This report tracks a search among 16 films with (11-20) faces for an electron affinity of 3.4 eV within 0.1 eV, using PBEsol in Quantum ESPRESSO, one candidate per run.

Earlier calculations have already provided the band gap of every candidate:

| candidate | crystal structure | film | band gap (eV) |
|---|---|---|---|
| AlGa4AsP4(11-20) | R3m | 3.9 Å | 1.8 |
| Zn3CdO4(11-20) | P3m1 | 8.2 Å | 1.0 |
| Al2In3P5(11-20) | R3m | 4.0 Å | 1.9 |
| Zn2Cd3Se2S3(11-20) | R3m | 8.1 Å | 1.7 |
| BaSrHgAs2(11-20) | P3m1 | 9.2 Å | 0.8 |
| Ga2AsN(11-20) | – | 7 Å, As at the surface | 0.6 |
| Ga4CdSb4S(11-20) | R3m | 4.3 Å | 1.2 |
| Ba2CaF6(11-20) | P-3m1 | 4.2 Å | 5.9 |
| MgO(11-20) | wurtzite | 5.0 Å | 2.8 |
| Hg5Se4S(11-20) | R3m | 4.3 Å | 1.1 |
| Zn3BeSeS3(11-20) | R3m | 7.5 Å | 2.6 |
| SiGe3(11-20) | P3m1 | 9.9 Å, H-capped | 1.1 |
| AlGa2In2P5(11-20) | R3m | 6.0 Å | 0.5 |
| AlInP2(11-20) | R3m | 6.0 Å | 0.6 |
| GaInAsN(11-20) | R3m | 3.6 Å | 1.3 |
| LaOF(11-20) | R-3m | 6.0 Å | 3.4 |

Earlier results show that for films with (11-20) faces the band gap and the electron affinity mostly move in opposite directions: a larger band gap, a smaller electron affinity. The choice follows this rule.

MgO(11-20) comes first and gives 2.6 eV.

The value falls short, so we choose a smaller band gap. Al2In3P5(11-20), with 1.9 eV, gives 3.8 eV.

A linear estimate from the last two results places the target near a band gap of 2.2 eV. The closest remaining candidate is Zn3BeSeS3(11-20), at 2.6 eV, which gives 3.4 eV.

This crystal fits the target within tolerance, so the search stops here.